TiTaSi2 (Immm): Fermi velocity against biaxial strain in the (010) plane

We look for the biaxial strain in the (010) plane that brings the Fermi velocity of TiTaSi2 (Immm) to 5.35 ×10⁵ m/s. A deviation of 0.01 ×10⁵ m/s is allowed. The method is PBE, in VASP. The available settings are 0, +1, +2 and +3 %, and no others.

First run: 0 %. Result: 5.42 ×10⁵ m/s.

The first value was too high, and it came from an end setting. Only one direction is open. The next run uses +2 % and gives 5.26 ×10⁵ m/s.

A straight line through the last two runs reaches the target at about +0.9 %. The nearest available setting is +1 %. It gives 5.36 ×10⁵ m/s.

This is within the tolerance of the target value. We stop here after three runs.